**Screening crystals that contain tantalum for a given mean nearest-neighbour distance**

To find which of 13 crystals that contain tantalum has a mean nearest-neighbour distance of 2.42 Å within 0.02 Å, we run PBEsol calculations in VASP, one candidate at a time. Each candidate's mean atomic mass is known in advance, as the following table shows.

| candidate | structure | mean atomic mass (u) |
|---|---|---|
| NaTaO3 | R3c | 50.4 |
| Ca2LaTaO6 | I4/m | 49.6 |
| NaTaO3 | P4/mbm | 50.4 |
| HfTiTaN3 | Imm2 | 74.9 |
| TaCrN2 | Cm | 65.2 |
| Ta4NbC5 | C2/m | 87.7 |
| Ta4MoC5 | C2/m | 88.0 |
| TaNiSiGe | Pmn2_1 | 85.1 |
| TaVN | Cm | 82.0 |
| TaGa | P6_3/mmc | 125.3 |
| Ta3VSe10 | P-4 | 98.8 |
| TaNb3P4 | Cm | 72.9 |
| TaNb2N3 | I4/mmm | 68.1 |

Earlier results for crystals that contain tantalum show that those with a higher mean atomic mass mostly have a larger mean nearest-neighbour distance, which helps guide the choice here.

The first candidate is Ca2LaTaO6, with a mean nearest-neighbour distance of 2.12 Å.

The value falls short, so we move to TaNiSiGe, with a higher mean atomic mass of 85.1 u, and obtain 2.41 Å.

This crystal fits the target of 2.42 Å, which ends the search.